**Search among crystals that contain zinc for a chosen minimum direct gap**

This section describes a search among 11 crystals that contain zinc for a minimum direct gap of 0.94 eV, within a tolerance of 0.10 eV. Each candidate was calculated in turn with PBEsol as implemented in GPAW 26.7.0.

The following table lists the formation energy of each candidate, taken from earlier calculations.

| candidate | formation energy (eV/atom) |
|---|---|
| MgZnCd2S4 (Cm) | -0.867 |
| CsZnCl3 (R-3m) | -1.565 |
| Zn2Pb2TeSe3 (Pm) | -0.453 |
| Mg3ZnF8 (Cmmm) | -3.215 |
| ZnCdSeS (Pmm2) | -0.655 |
| Zn2PI (P3m1) | -0.330 |
| HfZnCu2S4 (I-42m) | -0.802 |
| ZnPbSe2 (P3m1) | -0.427 |
| BaZnF4 (R-3m) | -2.878 |
| K2ZnO2 (Immm) | -1.180 |
| ZnP2 (P4_32_12) | -0.246 |

The choice is guided by earlier results for crystals that contain zinc: those with a higher formation energy mostly have a smaller minimum direct gap.

1. For the first candidate, BaZnF4, the calculation yields a minimum direct gap of 4.38 eV.
2. Since the result is too high, we moved to a higher formation energy and calculated HfZnCu2S4 (-0.802 eV/atom), obtaining 1.23 eV.
3. The linear estimate based on the last two results is a formation energy of about -0.611 eV/atom. We therefore calculated ZnCdSeS, whose formation energy of -0.655 eV/atom is the closest among those left, and obtained 0.91 eV.

This crystal satisfies the target of 0.94 eV, which ends the search.